Adjusting share of Ga replaced by Al to reach a chosen lattice parameter a in Ga6SbAs3P2 (Cm)

Goal for Ga6SbAs3P2 (Cm): find the share of Ga replaced by Al that gives a lattice parameter a of 14.8973 Å, to within 0.0020 Å. Runs are done in VASP at the r2SCAN level. The available settings are 0, 33.3, 50, 83.3 and 100 %, and no others can be run.

The first setting tried is 100 %, which gives 14.9204 Å.

With the first run at the end of the range and the result too high, the search can only go one way. 83.3 % comes next and gives 14.9171 Å.

Continuing past the last setting, 50 % is tried and yields 14.9040 Å.

Straight-line estimate: 33 %. The run at 33.3 %, nearest to it, yields 14.8974 Å.

Target reached, and the search ends after four runs.

Below are the runs, in the order they were done.

| share replaced (%) | a (Å) |
|---|---|
| 100 | 14.9204 |
| 83.3 | 14.9171 |
| 50 | 14.9040 |
| 33.3 | 14.8974 |